This section determines the pressure for which VNi3 (I4/mmm) has a lattice parameter a of 3.550 Å, with a tolerance of 0.002 Å. The calculations were done with MACE 0.3.16 at the MACE-MPA-0 level. Settings other than 0, 1.5, 3, 4.5 and 6 GPa cannot be run.

The search starts at 4.5 GPa, with a result of 3.526 Å. So far the value is too low. It is known that pressure usually shortens the lattice parameters. The next setting is therefore 1.5 GPa, which gives 3.542 Å. A linear estimate from the last two points puts the target near 0.0 GPa. The run at 0 GPa, the closest available setting, gives 3.550 Å. This meets the target of 3.550 Å within the tolerance, and the search stops here.